**A screen of crystals that contain tantalum for a chosen density of states near the Fermi level**

Target: a density of states near the Fermi level of 0.764 states/eV per atom, within 0.020 states/eV per atom, from a pool of 12 crystals that contain tantalum. Each run covers one candidate, using vdW-DF-cx in SIESTA.

The table below lists the mean nearest-neighbour distance for each candidate, as known from earlier calculations.

```
candidate   structure  mean nearest-neighbour distance (Å)
HfTa2SiC2       P-3m1                                 2.29
HfTaSi2Ge2         C2                                 2.63
TaNbN2          P-6m2                                 2.20
TaWN             P3m1                                 2.15
TaMoTe4            Pm                                 2.76
HfTa3N4          C2/m                                 2.23
HfTaSe4          P2/m                                 2.63
SrCaTa2O6      P4/mmm                                 2.17
HfTiTa2Si4        R3m                                 2.57
TaN             P-62m                                 2.08
TaNbS5           Amm2                                 2.38
La2ScTa          Pmm2                                 3.21
```

For crystals that contain tantalum, earlier results mostly pair a larger mean nearest-neighbour distance with a higher density of states near the Fermi level. Candidates are picked with this in mind.

1. We start with TaN, which gives 0.096 states/eV per atom.
2. With the result too low, we turn to TaMoTe4, which has a larger mean nearest-neighbour distance (2.76 Å). Result: 0.609 states/eV per atom.
3. Too low. Moving to a larger mean nearest-neighbour distance, we try La2ScTa (3.21 Å) and get 1.327 states/eV per atom.

Of all the crystals tried in three runs, TaMoTe4 came closest, at 0.609 states/eV per atom. The results and the rule guiding the search point to a mean nearest-neighbour distance between 2.76 Å and 3.21 Å for the wanted crystal, yet no untried candidate lies in that window, so the search stops without a match.